## A hunt through films that contain nitrogen for a given ionisation energy

We have 9 films that contain nitrogen and want one with an ionisation energy of 6.2 eV, give or take 0.1 eV. Each candidate gets its own LDA calculation in CP2K. Before these calculations, PBEsol relaxes the crystal structures. Earlier calculations already give the band gap of each candidate, listed below.

```
candidate,crystal structure,film,band gap (eV)
Ga2InN3(10-10),–,"8 Å, In at the surface",0.3
Sc2GaN3(001),I4/mmm,13.2 Å,0.2
GaAlN2(11-20),P3m1,6.3 Å,2.3
SiGeN2O(001),P2_1,4.8 Å,2.6
ZnGeN2(010),P2_1/c,9.6 Å,1.6
Sc2AlN3(100),Cmc2_1,10.6 Å,0.9
AlGaAsN(11-20),P3m1,5.3 Å,0.8
AlGa4P2N3(11-20),R3m,3.4 Å,2.3
Sc2InN3(110),I4/mmm,9.1 Å,1.1
```

Among films that contain nitrogen, a larger band gap mostly goes with a higher ionisation energy, according to earlier results. The search uses this to pick its next candidate. SiGeN2O(001) goes first, with an ionisation energy of 6.9 eV. Since the value lies above the target, we choose GaAlN2(11-20) for its smaller band gap, 2.3 eV. Its result is 6.1 eV. With that, the search finds its crystal and ends.